### Computational search for a given minimum direct gap in crystals of space group Imm2

From a set of 11 crystals of space group Imm2, a crystal with a minimum direct gap of 2.27 eV, within 0.10 eV, is to be found by successive mBJ calculations with VASP. Prior to these calculations, all structures were relaxed with PBE.

The following table gives the mean atomic mass of each candidate, which is known in advance.

```
candidate   mean atomic mass (u)
CdHg4Te4S                    146
AlGa2P3                       43
CdHg4Se4S                    126
Ga3PN2                        45
MgZn6O7                       38
Mg2Zn3O5                      32
Zn4CdTe4S                     92
Y2Sc3Ga2N7                    39
Zn3SO2                        43
Li3SnC2                       27
ZnCd4Te5                     115
```

In previous results for crystals of space group Imm2, the mean atomic mass and the minimum direct gap tend to move in opposite directions, so a higher mean atomic mass is taken to indicate a smaller minimum direct gap when candidates are selected. Calculation of the first candidate, Ga3PN2, gives 1.14 eV. The value falls short of the target, so a candidate with a lower mean atomic mass is chosen. For Mg2Zn3O5 (32 u), 3.34 eV is obtained. A linear estimate from the last two results puts the target near a mean atomic mass of 38 u. The nearest remaining candidate, MgZn6O7, with 38 u, yields 2.71 eV. The value exceeds the target, so a candidate with a higher mean atomic mass is chosen. For Zn3SO2 (43 u), 2.32 eV is obtained. This crystal is therefore the one sought, and the search was ended after four runs.